### Worked example: tuning the band gap of YSc2In2N5 (R-3m) through the biaxial strain in the (0001) plane

Suppose we need YSc2In2N5 (R-3m) with a band gap of 0.561 eV, within 0.010 eV. Which biaxial strain in the (0001) plane achieves this? Calculations with PBEsol in VASP will tell. Calculations are available only at the following settings: -0.8, 0, +0.8 and +1.6 %.

The first run, at 0 %, gives 0.635 eV. Because the result is too high and one run gives no direction, we add a run at +1.6 %, which yields 0.771 eV. Drawing a straight line through the last two points gives an estimate of about -0.87 %. We run the nearest setting, -0.8 %, and get 0.560 eV. We have reached the target of 0.561 eV within the tolerance, so we stop.